The search seeks, among 10 crystals of three elements, one with a density of 7.2 g/cm³ to within 0.2 g/cm³, calculating each candidate in turn with rVV10 in VASP 6.6.1. The candidates, with their known mean atomic mass:

```
candidate,mean atomic mass (u)
V2Ge2Te5 (P-3m1),98.3
Sn2SeS (Pmc2_1),87.1
Mg3Sb2As4 (P-43m),68.5
Pb2TeO (P-4m2),139.5
BeHgS2 (P-6m2),68.4
Si3GeO8 (Cmmm),23.7
NbPtSe4 (P2/m),100.6
Ta2Al3Co (R-3m),83.6
ZrSn3S8 (P-3m1),58.7
LiAlS2 (I-42d),24.5
```

Candidates are selected according to a trend among crystals of three elements: earlier results show that a higher mean atomic mass mostly goes with a higher density.

Starting with Mg3Sb2As4, the result is 3.9 g/cm³. Since the value is too low, NbPtSe4 follows, with its higher mean atomic mass of 100.6 u. The result is 7.1 g/cm³. This crystal meets the criterion, and the search concludes after two runs.